The volume per atom of PdTe (NiAs type) as a function of the pressure

At which pressure does the volume per atom of PdTe (NiAs type) come to 20.68 Å³, within 0.03 Å³? This question is answered here with PBEsol calculations in the unnamed code. Only the settings 0, 1, 2 and 3 GPa were available for the runs.

At 0 GPa, the first calculation gives 21.01 Å³. Physics gives a clear hint here: pressure lowers the volume per atom. With the value too high, the next setting to try was 1 GPa, and it produced 20.83 Å³. A straight line through the last two runs reaches the target at about 1.8 GPa, so the next run was made at the nearest available setting, 2 GPa, which gives 20.67 Å³. Since this result lies within the tolerance, the search was complete after three runs.